For AlGa5AsP5 (Cm), which pressure gives a lattice parameter a of 12.9158 Å? Within 0.0050 Å is close enough. Calculations with LDA in VASP will tell. The available settings are 0, 0.5, 1 and 1.5 GPa. No others can be run.

We start at 0 GPa. The result is 12.9493 Å. The result so far is too high. Physics gives a guide here: pressure usually shortens the lattice parameters. Following it, we choose 1 GPa and obtain 12.9023 Å. Fit a straight line to the last two points. It meets the target at about 0.71 GPa. So the next run is at 0.5 GPa, the nearest setting, and gives 12.9256 Å. No setting meets the target. The settings 0.5 GPa and 1 GPa are neighbours, and 12.9158 Å falls between their results. Both miss the tolerance. The nearer is 0.5 GPa, with 12.9256 Å. Linear interpolation puts the target at roughly 0.71 GPa.

The table below lists every run described above, in the order in which they were made.

| pressure (GPa) | a (Å) |
|---|---|
| 0 | 12.9493 |
| 1 | 12.9023 |
| 0.5 | 12.9256 |